The question here is at which strain along [1-100] under uniaxial stress the minimum direct gap of HfSe2 (CdI2 type) reaches 1.213 eV, within 0.020 eV. We answer it with LDA calculations in GPAW 26.7.0. Before these calculations, all structures were relaxed with HSE06+D3. The calculations are restricted to the following settings: 0, +1.5, +3 and +4.5 %.

Starting at 0 %, we obtain 1.322 eV.

With the first run at the extreme setting and its value too high, there is no room to move outward. The search proceeds with +3 % and obtains 1.118 eV.

From a straight line through the latest two values, the target falls at roughly +1.6 %. Running the nearest setting, +1.5 %, gives 1.220 eV.

Since this matches the target of 1.213 eV within the tolerance, no further runs are needed.